Here I determine, with HISS calculations in the unnamed plane-wave code, the biaxial strain in the (001) plane at which ZnCu2GeSe4 (I-42m) has a volume per atom of 21.943 Å³ within 0.040 Å³. I can give results for -2, -1, 0, +1 and +2 % only, since these are the settings at which runs are possible.

The run at 0 % comes first and gives 21.777 Å³. The last result was too low. Since stretching a crystal usually gives it more volume, the target lies toward +2 %, and that run gave 22.133 Å³.

From a straight line through the last two points, the target should lie at about +0.9 %. The closest setting I can use is +1 %, and it gives 21.958 Å³. It meets the target of 21.943 Å³ within the tolerance, so I made no further runs.